# Identification of a crystal with a specified mean nearest-neighbour distance among crystals of space group P-3m1

The mean nearest-neighbour distance of 8 crystals of space group P-3m1 is computed candidate by candidate at the PBEsol level in Quantum ESPRESSO until a value of 2.23 Å within 0.03 Å is obtained. The candidates are listed below together with their known mean atomic masses.

```
candidate,mean atomic mass (u)
Sc2HfN3,51.74
Sc5FeN6,30.39
Cu2AgF3,48.66
CaBe2N2,17.22
Cd3SeS2,80.05
Ni6Cu2AuSn3,86.03
AlPd2Si2,59.20
Mg2SiO4,20.10
```

The choice of candidates is guided by earlier results for crystals of space group P-3m1, in which those with a higher mean atomic mass mostly show a larger mean nearest-neighbour distance.

The first candidate, AlPd2Si2, yields a mean nearest-neighbour distance of 2.44 Å. Since this result is too high, a crystal with a lower mean atomic mass is selected next: Cu2AgF3, with 48.66 u, which gives 2.22 Å. This result is within the tolerance, so this crystal was identified as the one sought.